Search over biaxial strain in the (001) plane for a prescribed minimum direct gap of Al6PN5 (Cm)

Target: minimum direct gap of Al6PN5 (Cm) equal to 0.504 eV, tolerance 0.010 eV. Variable: biaxial strain in the (001) plane. Method: PBE. Program: VASP. Runs are available only at the following settings: -3, -2, -1 and 0 %.

At 0 %, the calculated value is 0.677 eV. First run: boundary setting, value too high. Consequently only one direction is open. The next run, with -2 %, returns 0.510 eV. This value lies within the tolerance around the target of 0.504 eV, so the search stops here.